### Finding the biaxial strain in the (001) plane that gives Fe3Co2Ni (P4/mmm) its wanted strain normal to the plane

We ask at which biaxial strain in the (001) plane the strain normal to the plane of Fe3Co2Ni (P4/mmm) reaches −4.71 %, within 0.50 %, and answer this with calculations using MEAM in LAMMPS 22 Jul 2025. We restrict the runs to -3, -1.5, +1.5 and +3 %, and no intermediate settings are computed.

At +1.5 %, the first calculation yields −2.60 %. The value so far is too high. Since a crystal that is stretched in a plane usually gets thinner across it, the search moves to +3 %, which gives −4.73 %.

With this result inside the tolerance, the search concludes. From an interpolation between the runs, exactly −4.71 % falls at about +2.99 %.